Which of 11 crystals of space group I4/mmm has a formation energy of -0.431 eV/atom, within 0.030 eV/atom? The formation energy is calculated for one candidate at a time with r2SCAN in GPAW.

The table below lists the volume per atom of every candidate, taken from earlier calculations.

```json
[
  {"candidate": "CdCu2", "volume per atom (Å³)": 14.3},
  {"candidate": "NaAgS", "volume per atom (Å³)": 27.7},
  {"candidate": "BaPd2As2", "volume per atom (Å³)": 21.5},
  {"candidate": "VSi2", "volume per atom (Å³)": 12.7},
  {"candidate": "GaSe", "volume per atom (Å³)": 20.3},
  {"candidate": "ScAl2GaAs4", "volume per atom (Å³)": 19.3},
  {"candidate": "LuGa2Ni2", "volume per atom (Å³)": 15.6},
  {"candidate": "Cs3I2Br", "volume per atom (Å³)": 56.0},
  {"candidate": "TaGe2", "volume per atom (Å³)": 16.1},
  {"candidate": "SrAg2Si2", "volume per atom (Å³)": 20.3},
  {"candidate": "TiH2", "volume per atom (Å³)": 7.1}
]
```

Earlier results for crystals of space group I4/mmm show that those with a larger volume per atom mostly have a lower formation energy. This guides the choice of the next candidate.

The first candidate is CdCu2, with a formation energy of 0.043 eV/atom.

Since the value is too high, the search turns to a larger volume per atom, choosing NaAgS (27.7 Å³). It gives -0.716 eV/atom.

On a straight line through the two latest results, the target corresponds to a volume per atom near 22.7 Å³. Next is BaPd2As2, the closest of those left at 21.5 Å³. It gives -0.819 eV/atom.

The result for BaPd2As2 moved away from the target, against the rule of thumb, so the volume per atom is not all that counts. The search continues. To bring the value up, a crystal with a smaller volume per atom is chosen: TaGe2, at 16.1 Å³. It gives -0.157 eV/atom.

Joining the last two results with a straight line points to a volume per atom of roughly 18.3 Å³. Of those left, ScAl2GaAs4, at 19.3 Å³, is nearest. It gives -0.459 eV/atom.

This crystal is the one that was looked for, so the search ends after five runs.